The density of K2PdCl4 (P4/mmm) should come to 2.725 g/cm³, within 0.006 g/cm³. The biaxial strain in the (001) plane that achieves this is sought with PBEsol in VASP. Runs are possible only at -0.75, 0, +0.75 and +1.5 %.

Run one: 0 %, giving 2.714 g/cm³. Because stretching a crystal usually lowers its density, a value that is too low calls for a move toward −0.75 %. There the result is 2.742 g/cm³. The search ends without a match. Between the neighbouring settings −0.75 % and 0 % the target of 2.725 g/cm³ is crossed, yet both results miss the tolerance. 0 % comes closest, at 2.714 g/cm³. Linear interpolation puts the target near −0.29 %.